The aim is to find, among 14 films with (110) faces, a crystal whose minimum direct gap is within 0.2 eV of 5.2 eV. Each candidate is calculated in turn with PBEsol in the unnamed plane-wave code.

Previously calculated mean nearest-neighbour distances of the candidates are given in the table below.

| candidate | crystal structure | film | mean nearest-neighbour distance (Å) |
|---|---|---|---|
| PbSe(110) | rock salt | 4.4 Å | 2.82 |
| Pb4TeSe2S(110) | P4mm | 15.4 Å | 2.88 |
| MgF2(110) | rutile | 9.8 Å | 1.95 |
| In2SbAs(110) | – | 9 Å, Sb at the surface | 2.65 |
| YSc4InN6(110) | – | 9 Å, In at the surface | 2.21 |
| InP(110) | zinc blende | 10.4 Å | 2.53 |
| In2GeTe(110) | I-42d | 4.5 Å | 2.68 |
| TaBO4(110) | I4_1/amd | 13.2 Å | 1.57 |
| Pb5Te4Se(110) | I4/mmm | 9.6 Å | 3.09 |
| GaAlN2(110) | P4/mmm | 12.4 Å | 2.05 |
| Ti3Pb2O8(110) | C2/m | 16.0 Å | 1.96 |
| Bi2SeO6(110) | Ccce | 5.3 Å | 1.87 |
| Cs3AlF6(110) | Fm-3m | 9.8 Å | 2.16 |
| GePbSe2(110) | – | 9 Å, Ge at the surface | 2.73 |

For films with (110) faces, earlier results indicate that the minimum direct gap is mostly smaller where the mean nearest-neighbour distance is larger. This guides the choice.

First, MgF2(110) is calculated, giving 5.9 eV. Being too high, the result calls for a larger mean nearest-neighbour distance. Cs3AlF6(110), with 2.16 Å, gives 5.1 eV. This is the crystal sought, and the search ends.